**Finding the pressure that gives GaCuAg5Sn (Pmm2) a target lattice parameter b**

For GaCuAg5Sn (Pmm2), the pressure is varied until the lattice parameter b comes to 5.8311 Å within 0.0090 Å. Runs use UPET with PET-OMat-S. Runs are possible only at 0, 2.5, 5 and 7.5 GPa.

The first run, at 0 GPa, gives 5.9620 Å. It is known that pressure usually shortens the lattice parameters. As the value so far is too high, 2.5 GPa is chosen next and yields 5.8878 Å. Drawing a straight line through the last two runs puts the target at about 4.4 GPa. The run at 5 GPa, nearest to it, gives 5.8353 Å. That is close enough to 5.8311 Å, and no further runs are made.